# Finding the biaxial strain in the (10-10) plane that gives K5AuAs2 (P6_3/mmc) a chosen band gap

For K5AuAs2 (P6_3/mmc), the question is at which biaxial strain in the (10-10) plane the band gap reaches 0.369 eV, within 0.006 eV. Calculations with PBE+D4 in CP2K 2026.2 answer it one run at a time. These calculations start from structures that had already been relaxed, using PBEsol rather than the method applied here. It helps to keep in mind that the calculations cover just -0.8, 0, +0.8 and +1.6 %, and nothing beyond these settings.

At 0 %, the starting point, the result is 0.421 eV.
Since the result lies above the target and one run says nothing about the trend, a second run follows at −0.8 %. The result is 0.453 eV.
Drawing a straight line through the two most recent results points to about +1.30 %. We take the closest setting, +1.6 %, and get 0.324 eV.
If the result changed in a straight line, the target would lie at about +0.76 %. The run at +0.8 %, the nearest available setting, gives 0.373 eV.
The target of 0.369 eV has now been reached closely enough, and the search finishes after four runs.